A worked example: the minimum direct gap of Sr3SiSe (P3m1) as a function of the pressure

Using PBE in VASP 6.6.1, we will search for the pressure at which the minimum direct gap of Sr3SiSe (P3m1) comes to 0.644 eV, allowing a deviation of 0.008 eV. Before you choose, check which settings are available. The calculations exist only for 0, 1, 2 and 4 GPa.

To begin, a run at 1 GPa yields 0.580 eV.
Too low so far. One run is not enough to tell the direction, so the next calculation is at 0 GPa, giving 0.644 eV.
Since this lies within the tolerance, no further runs are needed.